### How a crystal with a target minimum direct gap is picked out from crystals that contain nitrogen

The question is which of 17 crystals that contain nitrogen has a minimum direct gap of 2.3 eV, within 0.2 eV. It is answered by calculating the minimum direct gap of the candidates one by one, with WC in SIESTA.

For all candidates, the mean atomic mass is known in advance. It is given in the table below.

| candidate | structure | mean atomic mass (u) |
|---|---|---|
| Sc5InN6 | C2/m | 35.30 |
| ZnGa6SiN8 | Pm | 38.99 |
| YIn2N3 | P-3m1 | 60.09 |
| GaN | NiAs type | 41.87 |
| TiNF | half-Heusler | 26.96 |
| PtN2 | Pa-3 | 74.36 |
| Y3AlN4 | R-3m | 43.72 |
| ZrNF | half-Heusler | 41.41 |
| AlBN2 | P3m1 | 16.45 |
| AlN | wurtzite | 20.49 |
| ZrGe2N4 | R3m | 41.79 |
| GaInN2 | P-4m2 | 53.14 |
| Sr3BiN | Pm-3m | 97.17 |
| Si3N4 | Fd-3m | 20.04 |
| ScCuNF | P3m1 | 35.38 |
| Hf3Si3N8 | Pm | 52.27 |
| Ge3Sn3N8 | Pm | 49.01 |

The choice of candidates can be guided by earlier results for crystals that contain nitrogen. In those, the minimum direct gap was mostly smaller when the mean atomic mass was higher.

The calculation is first made for GaInN2, giving 0.3 eV.

This result is too low, so a crystal with a lower mean atomic mass is chosen next: TiNF, whose mean atomic mass is 26.96 u. It gives 2.3 eV.

With this crystal the target is reached, so no further candidates need to be calculated.